## A crystal of specified band gap from crystals of four elements

Which of 13 crystals of four elements has a band gap of 3.099 eV, within 0.100 eV? The band gap is calculated with HSE06 in VASP, one candidate at a time. Before these calculations, each structure was relaxed with LDA.

Known mean atomic mass of the candidates:

| candidate | structure | mean atomic mass (u) |
|---|---|---|
| Zn2SiGeN4 | Pc | 35.94 |
| ZnCdSeS | R3m | 72.21 |
| GaInAsP | R3m | 72.61 |
| Al2InSb2As | I-4m2 | 81.20 |
| KTlTeCl6 | F-43m | 64.86 |
| Zr2TiSiO8 | Pmm2 | 32.20 |
| Al3GaAsP3 | R3m | 39.81 |
| Ba2ZrTiO6 | P4/mmm | 50.97 |
| Ba2ZrTiO6 | Amm2 | 50.97 |
| LaYAl2O6 | R32 | 37.78 |
| ZnCdHgTe3 | Imm2 | 126.86 |
| Sr2ZnWO6 | P2_1/c | 52.05 |
| Al2Ga2InP5 | Imm2 | 46.31 |

For crystals of four elements, earlier results link a higher mean atomic mass mostly to a smaller band gap. The search uses this to choose candidates.

Al2InSb2As comes first and gives 1.165 eV.

This is too low, so a crystal with a lower mean atomic mass comes next: Ba2ZrTiO6 (P4/mmm), with 50.97 u. It gives 3.360 eV.

A linear estimate from the last two results places the target near a mean atomic mass of 54.56 u. The closest remaining candidate is Sr2ZnWO6, at 52.05 u, giving 4.333 eV.

With Sr2ZnWO6, the result moves away from the target despite its mean atomic mass. The search proceeds. Since the value is too high, the search moves to a higher mean atomic mass: ZnCdSeS (72.21 u), giving 2.383 eV.

A straight line through the last two results puts the target at a mean atomic mass of about 64.81 u. Of those left, KTlTeCl6 comes nearest (64.86 u) and gives 3.075 eV.

This crystal meets the target 3.099 eV within the tolerance and ends the search after five runs.